**Finding the biaxial strain in the (001) plane that gives InAlSb2 (P-4m2) the wanted mean nearest-neighbour distance**

The target is a mean nearest-neighbour distance of 2.7573 Å for InAlSb2 (P-4m2), within 0.0007 Å, and the setting to be found is the biaxial strain in the (001) plane. All runs use PET-OMat-S in UPET. Only the settings 0, +0.5, +1 and +1.5 % can be used for the calculations.

At 0 %, the first calculation gives 2.7532 Å. The value so far is too low. Since stretching a crystal usually moves its atoms apart, the next run moves to +0.5 %, which gives 2.7577 Å. With this result inside the tolerance, the search for 2.7573 Å is complete after two runs.